## Search over pressure for a target minimum direct gap of H4CN2O (P-42_1m)

This section determines the pressure for which H4CN2O (P-42_1m) has a minimum direct gap of 7.05 eV, with a tolerance of 0.01 eV. The calculations were done with VASP at the TASK level. The crystal structures had been relaxed with HSE06+D3 before these calculations. Only the settings 0, 2, 4 and 6 GPa can be run.

The first run, at 0 GPa, gives 7.28 eV. Run 1 was made at an extreme setting. Its result exceeds the target, which leaves the settings on one side as the only candidates. 2 GPa follows and yields 7.15 eV. A straight line through the last two points meets the target at about 3.5 GPa, so the next run is at 4 GPa, the nearest available setting. It gives 7.05 eV. This is within the tolerance, and the search ends.